Required pressure for a given volume per atom of ZrHf5N6 (P-6m2)

I want to know at what pressure the volume per atom of ZrHf5N6 (P-6m2) comes to 11.45 Å³, within 0.03 Å³, and I determine this from r2SCAN calculations run in VASP. I can run the calculation at 0, 4, 8 and 16 GPa and at no other setting.

At 8 GPa the result is 11.29 Å³. Status: the value is too low. From physics, pressure lowers the volume per atom. I therefore ran 0 GPa next, which returned 11.60 Å³.

From the last two runs, a linear estimate points to about 3.9 GPa, so I chose 4 GPa as the nearest available setting. It gives 11.44 Å³. This value is acceptable, and I stopped the search.